### Crystals that contain tin: a search by density of states near the Fermi level

Our task is to find, among 12 crystals that contain tin, a crystal whose density of states near the Fermi level is 0.251 states/eV per atom, within 0.020 states/eV per atom. We use PBE in GPAW and calculate one candidate after another. A different method, rev-vdW-DF2, was used earlier to relax the crystal structures.

For every candidate, the mean atomic mass is known in advance:

| candidate | structure | mean atomic mass (u) |
|---|---|---|
| PtMoSnS6 | P3m1 | 67 |
| ReSnTe4 | P-6m2 | 136 |
| Si2SnC3 | P3m1 | 35 |
| Ge3Sn2C3 | P3m1 | 61 |
| CdGe2SnTe5 | P3m1 | 113 |
| NbSnS4 | C2/m | 57 |
| HgSnS2 | P-6m2 | 96 |
| Si3GeSn2C4 | P3m1 | 44 |
| MoSnTe3S | P3m1 | 105 |
| TaSnTe2S2 | P-6m2 | 103 |
| RuSnN2 | R3m | 62 |
| MoSnTe4 | P3m1 | 121 |

For crystals that contain tin, a higher mean atomic mass mostly goes with a higher density of states near the Fermi level, as earlier results show. That helps us decide which candidate to try.

First we calculate MoSnTe4 and get a density of states near the Fermi level of 0.679 states/eV per atom.

The value is above the target. We move to a lower mean atomic mass and pick Si3GeSn2C4, with 44 u, which gives 0.160 states/eV per atom.

If we draw a straight line through the last two results, the target falls at a mean atomic mass of about 58 u. The closest remaining candidate is NbSnS4 (57 u), which gives 0.421 states/eV per atom.

This search ends without finding the crystal we wanted. According to the results so far and the rule we used to choose candidates, its mean atomic mass should lie between 44 u and 57 u. None of the untried candidates has a mean atomic mass in that range. Over all three runs, the closest result was the one for Si3GeSn2C4, at 0.160 states/eV per atom.